## The biaxial strain in the (0001) plane at which SiPb5C2 (P3m1) reaches a chosen mean nearest-neighbour distance

This section determines the biaxial strain in the (0001) plane for which SiPb5C2 (P3m1) attains a mean nearest-neighbour distance of 2.4804 Å, to within 0.0010 Å, using PBEsol calculations in the unnamed plane-wave code. For this question, the available settings are -1.5, -0.75, 0, +0.75 and +1.5 %. Runs at any setting in between cannot be made.

Starting at 0 %, the calculation returns 2.4896 Å. So far the value is too high. Since stretching a crystal usually moves its atoms apart, the next setting should lie on the side that corrects this, and −1.5 % was chosen. It gave 2.4775 Å.

The target is enclosed by the runs at −1.5 % and 0 %. A calculation at −0.75 %, which lies between them, gives 2.4836 Å. The closest result is that of −1.5 %, with 2.4775 Å. It belongs to one of the two neighbouring settings −1.5 % and −0.75 %, whose results enclose the target of 2.4804 Å without either falling within the tolerance. A straight line between them reaches the target at about −1.14 %.

The runs discussed so far are summarised in the table below, which keeps the order in which they were performed.

```
strain (%)  mean nearest-neighbour distance (Å)
0                                        2.4896
−1.5                                     2.4775
−0.75                                    2.4836
```